Finding the biaxial strain in the (001) plane at which InCuF4 (C2/m) reaches a set mean nearest-neighbour distance

The question is at which biaxial strain in the (001) plane the mean nearest-neighbour distance of InCuF4 (C2/m) comes to 2.0659 Å, within 0.0010 Å. The runs use PBEsol in VASP 6.6.1. Only the settings -2.4, -1.6, -0.8 and 0 % can be computed.

Run 1 is at 0 %. It gives 2.0447 Å.

Run 1 was at an end of the available range. The value was too low. The search continues on the one remaining side. Setting -1.6 % gives 2.0575 Å.

The last two runs define a straight line. It meets the target near -2.65 %. The closest setting is -2.4 %, which gives 2.0653 Å.

This lies within the tolerance. The search is complete after three runs.

All runs described above are given below, in order.

```
strain (%),mean nearest-neighbour distance (Å)
0,2.0447
-1.6,2.0575
-2.4,2.0653
```